**Adjusting pressure to reach a target minimum direct gap in BiSCl (Pnma)**

The question is at which pressure the minimum direct gap of BiSCl (Pnma) reaches 2.04 eV, within 0.01 eV. Calculations with r2SCAN+D3(BJ) in GPAW 26.7.0 are used to answer it. It should be recorded that runs were possible at 0, 1.5, 3 and 6 GPa and at no other settings.

The first run, at 0 GPa, gave 2.24 eV. Because the first run was made at the extreme setting and its result was too high, the search can proceed in one direction only. The run at 3 GPa followed and gave 2.10 eV. The direction was correct but the step too small. Continuing to 6 GPa gave 2.04 eV. The result agrees with the target of 2.04 eV within the tolerance, so no further runs are needed. The search took three runs.

A complete record of the runs, arranged in the order in which they were performed, is given below.

| pressure (GPa) | minimum direct gap (eV) |
|---|---|
| 0 | 2.24 |
| 3 | 2.10 |
| 6 | 2.04 |